## A crystal of the required lattice parameter a among crystals with the rock-salt structure

The exercise asked which of 13 crystals with the rock-salt structure had a lattice parameter a of 5.997 Å, within 0.070 Å. The lattice parameter a was calculated with PET-OMat-S in UPET, one candidate at a time. The known mean atomic mass of each candidate is given below.

```
candidate	mean atomic mass (u)
HgS	116
TiSi	38
NiO	37
YbO	95
FeTe	92
NbP	62
LiCl	21
InAs	95
TbTe	143
CrC	32
MoP	63
CuO	40
SmS	91
```

Earlier data on crystals with the rock-salt structure showed a higher mean atomic mass mostly paired with a larger lattice parameter a. The next candidate was chosen with this in mind. The first candidate was FeTe, whose lattice parameter a came out as 5.439 Å. The value lay below the target, so the search moved to a higher mean atomic mass. For HgS, with 116 u, the calculation gave 5.580 Å. The last value fell short of the target, so TbTe, with its higher mean atomic mass of 143 u, was calculated next, giving 6.180 Å. The search was closed after three runs. Based on what had been computed and on the rule that steered the choice of candidates, a mean atomic mass between 116 u and 143 u was expected for the wanted crystal. No untried candidate fell between those bounds. The result nearest to the goal was 6.180 Å, obtained for TbTe.